The aim is to find the thickness of a film with (100) faces at which TaNbAsP (Imm2) has a mean nearest-neighbour distance of 2.4619 Å (tolerance 0.0002 Å). Calculations were run with LDA in VASP 6.6.1. The available settings are limited to 5, 6.7, 8.3 and 10 Å.

A first calculation at 5 Å returns 2.4614 Å. An undershoot at the very first run, which used the outermost setting, leaves a single direction open. Moving one step in that direction, to 8.3 Å, gives 2.4714 Å. Since the results at 5 Å and 8.3 Å bracket the target, the next run is at 6.7 Å, which gives 2.4620 Å. The value is accepted, being within the tolerance, and the search ends.